**Matching a required density within a set of crystals of space group C222**

The aim is to identify, among 9 crystals of space group C222, a crystal whose density is 5.189 g/cm³ to within 0.050 g/cm³. Candidates are calculated one after another with r2SCAN using the unnamed plane-wave code. Listed below is the mean atomic mass of each candidate, which is known beforehand.

```
candidate     mean atomic mass (u)
Zr3HfO8                       48.3
Ti2NbVGe8                     68.4
Zr2TiO6                       36.3
Mg4Cd5HgTe10                 106.8
Ti2VSi4Ge2                    44.9
Al2Ga4P3N3                    39.0
AlGa2In3As6                   80.0
ZrTi2VSi6Ge2                  46.0
Zr3TiO8                       37.5
```

In earlier results for crystals of space group C222, the density was mostly higher when the mean atomic mass was higher. This tendency is used to select among the candidates.

The first candidate is Zr2TiO6, with a density of 2.586 g/cm³.

Too low, so the search moves to a higher mean atomic mass. AlGa2In3As6, with 80.0 u, gives 5.209 g/cm³.

With this result the target of 5.189 g/cm³ is met within the tolerance, and this crystal is therefore the answer.